We ask at which biaxial strain in the (100) plane the density of Mg3ZnO4 (Pmmm) reaches 4.315 g/cm³, within 0.010 g/cm³, and answer with PET-OMat-S+D3(BJ) calculations in UPET 0.3.1. Runs are available at -1, 0, +1 and +2 % and at no other setting.

At 0 %, the first calculation yields 4.421 g/cm³. It is known that stretching a crystal usually lowers its density. As the present result is too high, the search continues with +2 % and finds 4.291 g/cm³. The target lies between the results at 0 % and +2 %, so we run at +1 %, between them. It gives 4.357 g/cm³. No available setting meets the tolerance. The neighbouring settings +1 % and +2 % bracket the target of 4.315 g/cm³, yet both miss it. Of the two, +2 % comes closest at 4.291 g/cm³. Linear interpolation places the target at about +1.6 %.